### Finding the strain along [010] under uniaxial stress that gives Ni3Ag2Sn2 (C2/m) a wanted transverse strain

Using rSCAN in VASP 6.6.1, the transverse strain of Ni3Ag2Sn2 (C2/m) is calculated at several values of the strain along [010] under uniaxial stress until it comes to 0.53 %, within 0.06 %. The calculations are limited to -1.5, -0.75, +0.75 and +1.5 %, and no other settings are possible.

Starting at +1.5 %, the value comes out as -0.54 %. The value so far is too low. Since a crystal that is stretched in one direction usually shrinks across it, the next setting should lie on the side that corrects this, so the next run uses +0.75 %. It gives -0.28 %. From the last two results, a straight line meets the target at roughly -1.59 %. The run at -1.5 %, the closest available, gives 0.56 %. With this, the target 0.53 % is met within the tolerance. The search is complete.

Below is the full list of runs, in the same order as they were made.

```
strain (%),transverse strain (%)
1.5,-0.54
0.75,-0.28
-1.5,0.56
```